Minimum direct gap of SiO2 (Pa-3) as a function of pressure

This search looks for the pressure at which the minimum direct gap of SiO2 (Pa-3) comes to 4.19 eV, to within 0.01 eV. PBEsol calculations, run in CP2K 2026.2. Runs are possible only at 0, 1.5, 3 and 6 GPa.

At 0 GPa the result is 4.04 eV. Starting at an end of the range gave a value that was too low. That leaves settings on one side only. The next run uses 1.5 GPa and gives 4.11 eV. A straight line through the last two runs reaches the target near 3.2 GPa. Nearest available setting 3 GPa gives 4.18 eV. The target is met within tolerance after three runs. No further runs.